# Dependence of the Young's modulus of Si (diamond) on biaxial strain in the (001) plane

The question is which biaxial strain in the (001) plane brings the Young's modulus of Si (diamond) to 143.49 GPa, within 0.50 GPa. It is answered by PBEsol calculations carried out with Quantum ESPRESSO. Runs are available at -1.2, 0, +1.2 and +2.4 % and at no intermediate or further settings.

Starting at 0 %, the calculated value is 151.67 GPa.
The value is above the target, and the direction of change is not yet known, so a second run is done at +2.4 %, giving 143.40 GPa.
This meets the target within the tolerance. The search stops here, with two runs made in total.
An interpolation between the runs gives about +2.37 % for exactly 143.49 GPa.